# A hunt through crystals that contain tin for a given band gap

There are 9 crystals that contain tin to choose from. We want one with a band gap of 1.35 eV, give or take 0.10 eV. Each candidate is calculated in turn with PBE in SIESTA. A separate method, PBEsol, was used earlier to relax the crystal structures.

The mean atomic mass of every candidate is already known. The table lists it.

| candidate | structure | mean atomic mass (u) |
|---|---|---|
| Ca2ZrSnO6 | Amm2 | 38.61 |
| AlAgSn | I4mm | 84.52 |
| Mg2SiSnN4 | I-4 | 31.43 |
| Si2GeSnO8 | P3m1 | 31.29 |
| SiGe2Sn | I-42d | 73.01 |
| Ge4Sn | C2/m | 81.85 |
| AlGe2Sn | Pmm2 | 72.74 |
| ScAgSn2O6 | I-42m | 48.62 |
| KLaSn2O6 | P4/mmm | 51.14 |

For crystals that contain tin, earlier results point one way. When the mean atomic mass is higher, the band gap is mostly smaller. That helps decide which candidate to try. The search begins with Ge4Sn. The calculation gives 0.00 eV. To bring the value up, we need a lower mean atomic mass. KLaSn2O6 has 51.14 u and gives 1.32 eV. So the search has found its crystal. It took two runs.